The aim is to find the strain along [111] under uniaxial stress at which MgO (rock salt) has a band gap of 8.409 eV, to within 0.010 eV. Calculations use DD-RSH-CAM in VASP 6.6.1. Before these calculations, all structures were relaxed with a different method, r2SCAN. Runs are possible only at 0, +0.75, +1.5 and +2.25 %, so the answer is limited to these settings.

The search begins at 0 %, which gives 8.497 eV. Run one was made at the edge of the available settings. Its value was too high, which leaves settings on one side only. Setting +0.75 % comes next and gives 8.404 eV. That meets the target of 8.409 eV within the tolerance. The search ends after two runs. Between the calculated points, 8.409 eV itself would fall at roughly +0.710 %.